The aim is to find the isotropic strain at which CuInS2 (chalcopyrite) has a shortest interatomic distance of 2.357 Å, to within 0.002 Å. The runs use PBE in the unnamed code. Only a fixed set of settings can be run here: -5.41, -4.4, 0, +0.93, +1.1 and +2.4 %.

A first run at +2.4 % comes out at 2.394 Å.

The value so far is too high. Since stretching the lattice lengthens the bonds, the next setting to try is +1.1 %. It gives 2.358 Å.

That is within the tolerance, so the search stops here.